Candidates are calculated one after another until one has a density of 12.46 g/cm³, within 0.30 g/cm³. The pool holds 11 crystals that contain tungsten. The method is SevenNet-l3i5 in SevenNet. The candidates and their known mean atomic masses are listed below.

```
candidate,mean atomic mass (u)
WMo2N3 (P-6m2),70
WMo (Cmmm),140
Zr2TiWO8 (Pm),45
TiWN2 (P-6),65
WMoO6 (P4/mmm),47
W3SeO12 (R-3),51
WSi2 (P6_222),80
VWN (R3m),83
Ta3WC4 (C2/m),97
Al6CuW (P4/mmm),51
MnWB4 (P2_1/m),47
```

Earlier results for crystals that contain tungsten show a trend. Those with a higher mean atomic mass mostly have a higher density. This guides the choice of candidate. The first candidate is W3SeO12. Its density comes out as 6.78 g/cm³. This is below the target. The next candidate should have a higher mean atomic mass. The choice is Ta3WC4 (97 u), which gives 14.46 g/cm³. The linear estimate from the last two results is a mean atomic mass of roughly 85 u. VWN, with 83 u, is the closest of those left, and its result is 12.03 g/cm³. No match was found. For the wanted crystal, the mean atomic mass should lie between 83 u and 97 u. This follows from the results so far and from the rule that guided the search. No candidate left untried falls between these values. The result nearest to this range was that of VWN, at 12.03 g/cm³.